**The density of crystals of three elements: a search for a given value**

To find a crystal among 10 crystals of three elements with a density of 7.790 g/cm³, within 0.100 g/cm³, the candidates were calculated one by one with PBE+U, using the unnamed code. The search made use of the mean atomic mass, known for every candidate, as listed in the following table.

| candidate | structure | mean atomic mass (u) |
|---|---|---|
| MnInO3 | P6_3/mmc | 43.6 |
| Nb3GeO8 | P4/mmm | 39.9 |
| SiGeO4 | F-43m | 27.5 |
| Cu2SeO | P-6m2 | 55.5 |
| WMo2O9 | P-3m1 | 43.3 |
| SnPbO3 | cubic perovskite | 74.8 |
| TiGeO4 | Cmmm | 30.7 |
| NbRuO4 | Cmmm | 43.0 |
| HfTiO4 | I4_1/a | 48.4 |
| SrCeO3 | P3m1 | 55.1 |

For crystals of three elements, a higher mean atomic mass had mostly coincided with a higher density in earlier results, so candidates were selected with this in mind. The search began with NbRuO4, which gave 6.231 g/cm³. This was too low, so a crystal with a higher mean atomic mass was tried next: Cu2SeO, with a mean atomic mass of 55.5 u. It gave 6.862 g/cm³. Based on a linear estimate from the last two results, the target corresponded to a mean atomic mass of about 73.9 u. Next came SnPbO3, the nearest remaining candidate (74.8 u), which gave 8.857 g/cm³. The search ended without a match. Based on the results and the rule that guided the search, the wanted crystal should have had a mean atomic mass between 55.5 u and 74.8 u, but none of the untried candidates fell in that range. The closest result was that of Cu2SeO, at 6.862 g/cm³.